Search among crystals that contain oxygen for a target density

We require a crystal, from 13 crystals that contain oxygen, whose density is 5.69 g/cm³ (tolerance 0.20 g/cm³). Each candidate is calculated in turn with VASP at the r2SCAN level. The following table gives the known mean atomic mass for every candidate.

```
candidate            mean atomic mass (u)
La2MgSiO6 (P4/mmm)                   42.6
AlO (I4/mmm)                         21.5
La2ScAlO6 (I4/m)                     44.6
ZrGe3Sn2O9 (Cmmm)                    46.0
Ba3HfNb2O9 (P4/mmm)                  61.4
PdO (wurtzite)                       61.2
MnGeO3 (R3c)                         35.1
LiOsO3 (R-3c)                        49.0
Nb3MoO6 (R3)                         47.1
TaNbO4 (P2_1/c)                      56.3
Ti4Pb2O9F2 (C2/m)                    46.3
HfO2 (I4_1/amd)                      70.2
Si3SnO8 (P-4m2)                      27.6
```

The selection draws on earlier results for crystals that contain oxygen, in which a higher mean atomic mass has mostly been accompanied by a higher density.

First candidate: HfO2, giving a density of 8.44 g/cm³. The value exceeds the target. We therefore moved to LiOsO3, whose mean atomic mass is lower at 49.0 u, and obtained 8.26 g/cm³. Since the value is too high, the search moves to a lower mean atomic mass and takes Si3SnO8 (27.6 u), which yields 2.37 g/cm³. From the last two results, a linear estimate puts the target at a mean atomic mass of roughly 39.7 u. Among those left, La2MgSiO6 is nearest with 42.6 u. It yielded 6.41 g/cm³. Being too high, this points towards a lower mean atomic mass. The candidate MnGeO3, with a mean atomic mass of 35.1 u, gives 5.89 g/cm³. That identifies the crystal sought. The search is complete after five runs.